Screening crystals with the rock-salt structure by mean nearest-neighbour distance

Which of 15 crystals with the rock-salt structure has a mean nearest-neighbour distance of 3.105 Å, to within 0.040 Å? The mean nearest-neighbour distance is calculated with SevenNet-0 in SevenNet, one candidate at a time. Each candidate's mean atomic mass is known beforehand. The values are as follows.

| candidate | mean atomic mass (u) |
|---|---|
| CaSe | 60 |
| VN | 32 |
| ScSb | 83 |
| LaAs | 107 |
| VH | 26 |
| YP | 60 |
| InAs | 95 |
| SmS | 91 |
| RbCl | 60 |
| GdN | 86 |
| SrO | 52 |
| LiCl | 21 |
| CdTe | 120 |
| YSe | 84 |
| MgTe | 76 |

In earlier results for crystals with the rock-salt structure, the mean nearest-neighbour distance was mostly larger where the mean atomic mass was higher. This rule, limited to crystals with the rock-salt structure, informs the selection.

For CaSe, the first candidate, the mean nearest-neighbour distance is 2.982 Å. Too low. The next candidate should have a higher mean atomic mass, so MgTe (76 u) is tried. It gives 2.988 Å. Since the value is too low, GdN is chosen for its higher mean atomic mass of 86 u. Its result is 2.499 Å. This breaks the rule of thumb, as GdN lies further from the target. Mean atomic mass is not everything, so the search carries on. Since the value is too low, CdTe is chosen for its higher mean atomic mass of 120 u. Its result is 3.071 Å. This crystal is the one sought. The search is complete after four runs.